Among 10 crystals that contain tin, we want one with a maximum zone-centre phonon frequency without LO shift of 224 cm⁻¹, accepting a deviation of up to 20 cm⁻¹. The candidates are run one by one with SevenNet-0 in SevenNet. Previous calculations supply the volume per atom of each candidate. They are summarised in the following table.

```
candidate   structure  volume per atom (Å³)
ScTaSn2O6      P4/mmm                13.628
Ge3SnTe3Se         Cm                28.644
Zn3AlAg3Sn         Pm                18.253
Mg6ZnSn        P4/mmm                21.623
Sn3Bi           I-42d                30.232
Li2Au3Sn         C2/m                17.796
SnO2         P4_2/mnm                12.598
SrCaSn2O6      P4/mmm                13.671
Ge3SnPb3C          Cm                28.924
Co3Pt4Sn4        P3m1                16.772
```

Among crystals that contain tin, a larger volume per atom has mostly gone together with a lower maximum zone-centre phonon frequency without LO shift in earlier results. That trend helps decide which candidate to try next.

1. A first run for SnO2 yields 699 cm⁻¹.
2. Since the value is too high, we picked Ge3SnTe3Se, which has a larger volume per atom of 28.644 Å³. The result is 171 cm⁻¹.
3. Since the value is too low, we picked Mg6ZnSn, which has a smaller volume per atom of 21.623 Å³. The result is 229 cm⁻¹.

This crystal is the one we were looking for, so the search stops here.